Screening crystals of space group R-3m for a specified Debye temperature

Among 14 crystals of space group R-3m, we seek a Debye temperature of 274.37 K, within 30.00 K. Each trial is one PET-OMAD-S calculation in UPET.

Start from volume per atom, known for each candidate from earlier calculations.

| candidate | volume per atom (Å³) |
|---|---|
| LuOF | 12.7 |
| Pb2HN | 17.2 |
| KLaS2 | 28.3 |
| NbMo2B6 | 8.8 |
| SiPb3S8 | 23.3 |
| MgGeN2 | 9.5 |
| NaTlO2 | 13.5 |
| B6Bi | 10.6 |
| LaCuO2 | 18.0 |
| Zn2TeSe | 20.4 |
| HgPbTe2 | 30.0 |
| LiGaO2 | 8.8 |
| Hf5C2N3 | 11.7 |
| Rb4HgP2 | 38.8 |

Use the trend found earlier for crystals of space group R-3m: a larger volume per atom mostly means a lower Debye temperature.

The search begins with NbMo2B6, giving 767.28 K. Too high, so the next pick has a larger volume per atom: KLaS2, 28.3 Å³, giving 253.96 K. This crystal meets the tolerance and ends the search.